### Looking through crystals that contain strontium for the right density

The question was which of these 11 crystals that contain strontium reaches a density of 3.7 g/cm³, give or take 0.2 g/cm³. I worked through them one by one with PBE in SIESTA 5.4.2. These are the candidates, each with its known mean atomic mass:

| candidate | structure | mean atomic mass (u) |
|---|---|---|
| SrCaF4 | R-3m | 33.9 |
| BaSrPt10 | P6/mmm | 181.3 |
| SrZrSnPbO6 | P4/mmm | 60.1 |
| SrMgS2 | R-3m | 44.0 |
| SrFe2As2 | I4/mmm | 69.8 |
| SrC2 | C2/c | 37.2 |
| SrMg2 | Cmcm | 45.4 |
| SrMgF4 | R-3m | 31.3 |
| Sr3MgO4 | Pm-3m | 43.9 |
| BaSrZrHfO6 | F-43m | 59.1 |
| SrLi2TaNbS7 | Cmmm | 50.0 |

From what we already know about crystals that contain strontium, a higher density usually comes with a higher mean atomic mass. That guided the next pick.

The first crystal I calculated was SrZrSnPbO6, which gave 6.9 g/cm³.

Too high. Next I took SrCaF4, whose mean atomic mass is lower (33.9 u), and got 3.7 g/cm³.

So this one fits, and I did not need to look further.